Target: a density of 3.659 g/cm³ for SiGeN2O (P2_1), to within 0.010 g/cm³. Variable: biaxial strain in the (001) plane. Calculations: PBEsol, VASP 6.6.1. Calculations are available only at -2.4, -1.2, 0, +1.2 and +2.4 %.

Run 1: +2.4 %, result 3.598 g/cm³. The result is too low. The next setting, 0 %, was taken on the side indicated by the fact that stretching a crystal usually lowers its density. It gave 3.725 g/cm³. The straight line through the previous two results meets the target at roughly +1.2 %, so the next run is at +1.2 %, the closest setting available. It gives 3.663 g/cm³. The deviation from the target 3.659 g/cm³ is within the tolerance, so the search stops here.